Among 9 films with (001) faces that contain iodine, one with an electron affinity of 2.565 eV is wanted, to within 0.100 eV. The electron affinity is obtained for each candidate in turn with PBEsol, using VASP 6.6.1. Earlier calculations provide the mean nearest-neighbour distance of every candidate, as listed in the following table.

```
candidate	crystal structure	film	mean nearest-neighbour distance (Å)
NaIO4(001)	I4_1/a	5.9 Å	1.8949
PtI2(001)	P2_1/c	10.0 Å	2.5968
KI(001)	rock salt	17.5 Å	3.4867
LiI(001)	–	15 Å, Li at the surface	2.8775
Cd2P3I(001)	C2/c	3.7 Å	2.4279
Li3Cu2I5(001)	–	15 Å, Cu at the surface	2.7470
Li3Ag2I5(001)	–	15 Å, Ag at the surface	2.9247
Na2Li3I5(001)	–	15 Å, Na at the surface	2.9475
CaI2(001)	Pnnm	13.7 Å	3.0252
```

For films with (001) faces that contain iodine, previous results indicate that the mean nearest-neighbour distance and the electron affinity tend to move in opposite directions, a larger mean nearest-neighbour distance mostly accompanying a smaller electron affinity. The next candidate is chosen with this in mind. The first candidate is Li3Ag2I5(001), with an electron affinity of 4.180 eV. The value is too high. A crystal with a larger mean nearest-neighbour distance is taken next, KI(001) (3.4867 Å), and gives 1.772 eV. This is too low, so the next candidate has a smaller mean nearest-neighbour distance: CaI2(001), with 3.0252 Å. It gives 2.513 eV. The search therefore ends here, after three runs, with this crystal as the answer.